Finding the share of Y replaced by Hf that gives YB2 (P6/mmm) a chosen maximum zone-centre vibration frequency

My aim was to find the share of Y replaced by Hf for which the maximum zone-centre vibration frequency of YB2 (P6/mmm) comes to 616.03 cm⁻¹ with an accuracy of 7.00 cm⁻¹. I did this with PET-OMAD-S in UPET. Runs were possible only at 0, 33.3, 66.7 and 100 %, so I had to choose from these values.

I began with a run at 33.3 %, which gave 708.85 cm⁻¹.

With the value too high and only one point so far, I needed a second run to see the trend. At 0 % I got 618.97 cm⁻¹.

Since this lies within the tolerance, I took it as the final result and stopped.